We determine, with PET-OMAD-S in UPET, the strain along [001] under uniaxial stress at which Ni3Sb (Pmmn) attains a volume per atom of 12.36 Å³ to within 0.01 Å³. The accessible settings are restricted to -2, -1, 0, +1 and +2 %.

A first calculation at 0 % yields 12.43 Å³. The value is too high. Since stretching a crystal usually gives it more volume, the next setting is -2 %, which gives 12.36 Å³. This satisfies the tolerance, and the search is complete after two runs.